I looked for the pressure at which InP (zinc blende) has a lattice parameter a of 5.864 Å, within 0.007 Å. The runs used Vashishta in LAMMPS 22 Jul 2025. We can only run it at 0, 2, 4 and 6 GPa.

At 6 GPa, the result was 5.737 Å. So far the value is too low. Since pressure usually shortens the lattice parameters, the next setting should be 2 GPa. It gives 5.818 Å.

From the last two runs, a linear estimate gives roughly -0.3 GPa. So I ran 0 GPa, the nearest setting. That gave 5.868 Å. This lies within the tolerance of the target. The search took three runs.